At which strain along [001] under uniaxial stress does the volume per atom of TiGa (P4/mmm) reach 15.959 Å³, within 0.010 Å³? PBE calculations in CP2K 2026.2 answer this. Calculations are available only at -2.4, -1.2, 0, +1.2 and +2.4 %.

The first run, at 0 %, gives 15.831 Å³.

So far the value is too low. It is known that stretching a crystal usually gives it more volume. Accordingly +1.2 % is tried next and yields 15.895 Å³.

A straight line through the last two runs reaches the target at about +2.4 %. The nearest available setting, +2.4 %, gives 15.963 Å³.

This value is close enough to 15.959 Å³, so no further runs are needed. Total: three runs.